# Searching among crystals that contain aluminium for a chosen minimum direct gap

Suppose we need a crystal with a minimum direct gap of 2.303 eV, within 0.100 eV, from a set of 11 crystals that contain aluminium. Calculations with PBEsol in Quantum ESPRESSO are done for one candidate after another.

The table below lists the mean nearest-neighbour distance of each candidate, taken from earlier calculations.

```
candidate   structure  mean nearest-neighbour distance (Å)
Al3B2As3P2        R3m                               2.1939
Al7GaP8           R3m                               2.3654
Al4N3F3            C2                               1.8750
ScAl2GaN4          Cm                               1.9213
AlGa2B3N6          Cm                               1.6450
Y3Sc2AlN6          Cm                               2.2277
AlGa3P4         P-43m                               2.3562
Al3Ga2N5          R3m                               1.9029
AlGaAg2O4       P-3m1                               1.9917
Al3InO6           R-3                               1.8906
AlIn5As2P4       P3m1                               2.5144
```

Earlier results for crystals that contain aluminium show that those with a larger mean nearest-neighbour distance mostly have a smaller minimum direct gap. This guides the choice of the next candidate.

A first calculation for Al4N3F3 yields a minimum direct gap of 3.142 eV. Since the result is too high, we move to AlGaAg2O4, whose mean nearest-neighbour distance of 1.9917 Å is larger. Its result is 2.260 eV. It matches the target of 2.303 eV, and the search stops with this crystal.